At which biaxial strain in the (100) plane does the volume per atom of ZrHfNbN3 (Imm2) come to 12.137 Å³, within 0.020 Å³? Calculations with revPBE in SIESTA are used to answer this. Calculations are available only at the following settings: 0, +0.75, +1.5 and +2.25 %.

A first calculation at 0 % gives 11.785 Å³. The next run uses +1.5 % and gives 12.010 Å³. This choice follows from the value so far being too low, since stretching a crystal usually gives it more volume. On a straight line through the two latest runs, the target falls at about +2.35 %. At +2.25 %, the nearest setting, the value is 12.127 Å³. That is within the tolerance: +2.25 % gives 12.127 Å³, and three runs were needed in all.